### Finding the pressure that gives In2GeS4 (I-4m2) a chosen lattice parameter a

For In2GeS4 (I-4m2), we search for the pressure that gives a lattice parameter a of 5.2566 Å within 0.0090 Å. The calculations use PBEsol in GPAW. Only the settings 0, 2, 4 and 8 GPa are open to calculation.

The search begins at 0 GPa, where the result is 5.3438 Å.

The current result is too high. It is known that pressure usually shortens the lattice parameters. The search accordingly steps to 4 GPa, where the value becomes 5.2385 Å.

The target lies between the results at 0 GPa and 4 GPa, so we try 2 GPa, which lies between them, and obtain 5.2857 Å.

Since 2 GPa and 4 GPa are adjacent settings whose results lie on either side of 5.2566 Å, and neither lies within the tolerance, the search stops here. It reports 4 GPa as the closest, with 5.2385 Å, and estimates from a straight line that the target corresponds to about 3.2 GPa.

The runs described so far appear in the following table in the order of their completion.

| pressure (GPa) | a (Å) |
|---|---|
| 0 | 5.3438 |
| 4 | 5.2385 |
| 2 | 5.2857 |